Calculations with PBEsol in VASP 6.6.1 were used to determine the biaxial strain in the (001) plane for which GaSb (zinc blende) reaches a maximum zone-centre phonon frequency without LO shift of 225 cm⁻¹, within 1 cm⁻¹. The available runs are restricted to -2, -1, 0, +1 and +2 %, and intermediate settings were not computed.

At 0 %, the starting point, the result is 220 cm⁻¹. Since the value is too low and one run cannot tell which way to go, we checked -2 % as well and found 229 cm⁻¹. From a straight line through the two latest points, the target should lie at about -1.1 %. The closest setting, -1 %, gives 224 cm⁻¹. The result falls within the tolerance, so no further runs are needed. In total the search took three runs.